Mean nearest-neighbour distance of Ge2Sb2Te5 (P-3m1) as a function of biaxial strain in the (0001) plane

For Ge2Sb2Te5 (P-3m1), the biaxial strain in the (0001) plane is sought that gives a mean nearest-neighbour distance of 2.990 Å to within 0.001 Å. Each setting is evaluated with rev-vdW-DF2 in VASP. Calculations are available only at -2.25, -1.5, -0.75 and 0 %, so the question can be answered only for these settings.

A first calculation is made at 0 % and gives 2.999 Å. Given that stretching a crystal usually moves its atoms apart, and that the present value is too high, the setting -1.5 % follows. Its result is 2.981 Å.

Drawing a straight line through the two most recent results puts the target near -0.75 %. The closest setting that can be used, -0.75 %, yields 2.990 Å. With this value inside the tolerance, no further runs are needed.

The following table collects every run described in this article, arranged in the sequence in which it was performed.

```
strain (%),mean nearest-neighbour distance (Å)
0,2.999
-1.5,2.981
-0.75,2.990
```